To establish the thickness of a film with (10-10) faces that gives CdTe (wurtzite) a minimum direct gap of 2.12 eV, within 0.03 eV, a series of HSE06@PBE calculations is run in GPAW. Prior to these calculations, the structures had been relaxed with PBEsol. Calculations are available only at 4, 7.9, 11.9 and 15.9 Å.

Initially, a run is made at 15.9 Å. It returns 1.84 eV. A value that is too low at the very edge of the range leaves only one direction open. Accordingly, 11.9 Å is tried next, with a result of 1.95 eV. The target has not yet been reached, although the last step went the right way. The next calculation is carried out beyond the previous setting, at 7.9 Å, giving 2.10 eV. The value is thus close enough to the target of 2.12 eV, and the search concludes.